The exercise asked which of 11 copper vacancies had a defect formation energy of 1.31 eV, within 0.04 eV. The defect formation energy was calculated with PBEsol in GPAW, one candidate at a time. From earlier calculations, the maximum shift of a host atom was available for all candidates, as shown here.

| candidate | crystal structure | defect | max. shift of a host atom (Å) |
|---|---|---|---|
| InCuSeS | Pmm2 | Cu vacancy, cell of 31 atoms | 0.1 |
| YCu5 | P6/mmm | Cu vacancy (8-fold site), cell of 35 atoms | 0.0 |
| Ga2Cu | P4/mmm | Cu vacancy, cell of 23 atoms | 0.1 |
| CuSe2 | Pa-3 | Cu vacancy, cell of 23 atoms | 0.1 |
| SrCuP | P6_3/mmc | Cu vacancy, cell of 23 atoms | 0.1 |
| BaCu4As2 | R-3m | Cu vacancy (13-fold site), cell of 27 atoms | 0.1 |
| CdCu2SnS4 | I-42m | Cu vacancy, cell of 31 atoms | 0.1 |
| AlCuAg | P3m1 | Cu vacancy, cell of 26 atoms | 0.1 |
| Cu4IBr3 | P-43m | Cu vacancy, cell of 31 atoms | 0.2 |
| AlInCu2O4 | P-3m1 | Cu vacancy, cell of 31 atoms | 0.1 |
| Al4CuPt | I422 | Cu vacancy, cell of 23 atoms | 0.1 |

Earlier data on copper vacancies showed a larger maximum shift of a host atom mostly paired with a lower defect formation energy. The next candidate was chosen with this in mind.

We began with the Cu vacancy in Ga2Cu and obtained 0.16 eV. Since the value was below the target, the search moved to a smaller maximum shift of a host atom with the Cu vacancy in YCu5, at 0.0 Å, which gave 1.30 eV. With the value inside the tolerance around the target of 1.31 eV, this crystal was the answer, found after two runs.